Finding the shear strain between [001] and [110] at which CaF2 (fluorite) reaches a given minimum optical phonon frequency

The task is to find the shear strain between [001] and [110] for which the minimum optical phonon frequency of CaF2 (fluorite) equals 262.28 cm⁻¹, allowing 0.80 cm⁻¹. Runs are done with r2SCAN in the unnamed plane-wave code. Only 0, +1.12, +2.25 and +3.38 % can be run, and nothing else is available.

First run at +1.12 %: 256.81 cm⁻¹. Result below target, direction not yet known. A further run at +2.25 % gives 251.40 cm⁻¹.

The last two runs, joined by a straight line, meet the target at roughly 0.0 %. Using 0 %, the nearest available, gives 262.13 cm⁻¹. That meets the target of 262.28 cm⁻¹ within tolerance. No further runs needed.

Each of the runs above appears in the following table, in chronological order.

```
strain (%)  min. optical phonon at Γ (cm⁻¹)
1.12                                 256.81
2.25                                 251.40
0                                    262.13
```